We sought, among 12 films that contain zirconium, a crystal with a density of states near the Fermi level of 0.40 states/eV per atom, within 0.04 states/eV per atom. The density of states near the Fermi level was calculated for one candidate at a time with PBEsol in Quantum ESPRESSO.

Earlier calculations provide the mean nearest-neighbour distance for every candidate. These values are collected in the following table.

| candidate | crystal structure | film | mean nearest-neighbour distance (Å) |
|---|---|---|---|
| ZrB12(001) | Fm-3m | 11.1 Å | 1.745 |
| LiZr(100) | P4/nmm | 6.0 Å | 2.948 |
| ZrNi(001) | Cmcm | 10.1 Å | 2.555 |
| Zr4TaC5(110) | I4/mmm | 6.9 Å | 2.241 |
| ZrTiS2(110) | P4mm | 9.8 Å | 2.457 |
| ZrHfTi4N6(100) | C2/m | 9.2 Å | 2.083 |
| ZrHfCN(11-20) | R3m | 8.1 Å | 2.184 |
| Zr2GaSb(010) | Amm2 | 3.9 Å | 2.746 |
| ZrHfRu2Sb2(11-20) | R3m | 4.4 Å | 2.483 |
| Zr2Ti2CN3(11-20) | R3m | 4.7 Å | 2.100 |
| ZrHf3N4(010) | C2/m | 6.4 Å | 2.148 |
| ZrSi(110) | Cmcm | 7.0 Å | 2.553 |

The choice of the next candidate draws on earlier results for films that contain zirconium, in which a larger mean nearest-neighbour distance was mostly accompanied by a higher density of states near the Fermi level.

For ZrHfRu2Sb2(11-20), taken first, the result is 0.91 states/eV per atom. This is too high, so a crystal with a smaller mean nearest-neighbour distance was chosen next: ZrHfTi4N6(100), with a mean nearest-neighbour distance of 2.083 Å. It gives 0.35 states/eV per atom. A straight line through the last two results puts the target at a mean nearest-neighbour distance of about 2.119 Å. Of the remaining candidates, Zr2Ti2CN3(11-20) comes closest (2.100 Å), and it gives 0.40 states/eV per atom. This is the crystal sought, identified after three runs.